To find the biaxial strain in the (001) plane giving TiGa3 (I4/mmm) a volume per atom of 15.45 Å³ (tolerance 0.02 Å³), a series of PBEsol calculations was run in GPAW. Calculations are available only at the following settings: -0.5, 0, +0.5 and +1 %.

The first run, at 0 %, gives 15.35 Å³. So far the value is too low. It is known that stretching a crystal usually gives it more volume. The next setting is therefore +0.5 %, which gives 15.46 Å³. This meets the target of 15.45 Å³ within the tolerance, and the search stops here.